Among 11 crystals that contain praseodymium, we seek one with a net spin moment per atom of 0.494 μB within 0.010 μB. The calculations use PBEsol as implemented in FLEUR, one candidate at a time.

The table gives the density of states near the Fermi level of the candidates, taken from earlier calculations.

| candidate | structure | DOS within 0.2 eV of the Fermi level (states/eV per atom) |
|---|---|---|
| PrBi2BrO4 | P4/mmm | 1.1 |
| PrB6 | Pm-3m | 1.7 |
| PrAl3Cu | I4mm | 1.9 |
| PrTl2Cd | Heusler | 2.2 |
| PrCdHg2 | Heusler | 2.5 |
| PrAl2Au2 | P4/nmm | 3.0 |
| PrN | rock salt | 3.4 |
| PrO2 | fluorite | 2.6 |
| PrBi2ClO4 | P4/mmm | 1.1 |
| PrBi2IO4 | P4/mmm | 1.1 |
| Pr2CuO4 | I4/mmm | 1.9 |

Earlier results for crystals that contain praseodymium show that a higher density of states near the Fermi level mostly goes with a larger net spin moment per atom. This trend guides the choice of candidates.

We start with PrBi2IO4, which gives 0.234 μB. This falls short of the target. The next candidate has a higher density of states near the Fermi level. We choose PrTl2Cd, with 2.2 states/eV per atom, which yields 0.580 μB. This exceeds the target. The next candidate has a lower density of states near the Fermi level. We choose Pr2CuO4, with 1.9 states/eV per atom, which yields 0.499 μB. This lies within the tolerance, so this crystal is the one looked for.